The question here is at which pressure the elastic constant C12 of Ru (hcp) reaches 215.27 GPa, within 0.80 GPa. We answer it with calculations using PBEsol in VASP. Calculations are available only at the following settings: 0, 1.5, 3 and 4.5 GPa.

The first run, at 0 GPa, gives 209.91 GPa. With the first run at the edge of the range and its value too low, there is just one direction left. We continue with 3 GPa and obtain 220.87 GPa. Drawing a straight line through the last two results, we expect the target at about 1.5 GPa. The run at 1.5 GPa, the nearest setting we can use, gives 215.37 GPa. The run at 1.5 GPa gives 215.37 GPa and meets the target of 215.27 GPa. In total we needed three runs.

The runs described so far are summarised below, in the order in which they were made.

\begin{tabular}{lr}
\hline
pressure (GPa) & C12 (GPa) \\
\hline
0 & 209.91 \\
3 & 220.87 \\
1.5 & 215.37 \\
\hline
\end{tabular}